The goal is an ionisation energy of 4.91 eV for InAlSb2 (R3m), within 0.01 eV, by adjusting the thickness of a film with (11-20) faces. The runs below were done with LDA in GPAW. Only the following settings can be run: 4.4, 6.7, 8.9 and 11.1 Å.

Starting at 8.9 Å, the calculation gives 4.95 eV. The value is above the target. With only one point the direction is unknown, so I tried 11.1 Å next, which gives 4.91 eV. This result is close enough to 4.91 eV, and the search ends after two runs.